This section looks for the shear strain between [100] and [001] at which the mean nearest-neighbour distance of TiTaRu2 (P4/mmm) is 2.675 Å, within 0.003 Å. All runs use PBE in CP2K 2026.2. The accessible settings are limited to 0, +1.5, +3 and +4.5 %, and no intermediate values can be run.

A first run at 0 % yields 2.694 Å.

With the first run at the end of the available range and its result too high, all remaining candidates lie on one side. +3 % is tried next and gives 2.667 Å.

Drawing a straight line through the last two results points to about +2.1 %. At +1.5 %, the nearest setting available, the result is 2.680 Å.

None of the available settings gives a result within the tolerance. The target of 2.675 Å falls between the results of the neighbouring settings +1.5 % and +3 %. +1.5 % is the closer of the two, with 2.680 Å, and a straight line between both results meets the target at about +2.1 %.